Calculations with SevenNet-l3i5, performed with SevenNet 0.13.0, are used to establish at which strain along [100] under uniaxial stress the uniaxial stress of Si2GeSnO8 (C2) comes to 0.3 GPa within 0.1 GPa. The settings open to calculation are restricted to -2, -1, +1 and +2 %.

A first calculation is made at −2 %, giving −0.6 GPa. The value obtained so far is too low. Since more stretching needs more tensile stress, the next run is made at −1 %, which gives −0.3 GPa. A linear estimate from the last two runs places the target at about +1.0 %. The run is therefore made at +1 %, the nearest available setting, and yields 0.3 GPa. The tolerance is thereby met, and no further runs are needed.

The complete set of runs discussed above is given in the table that follows, arranged in the order of execution.

| strain (%) | uniaxial stress (GPa) |
|---|---|
| −2 | −0.6 |
| −1 | −0.3 |
| 1 | 0.3 |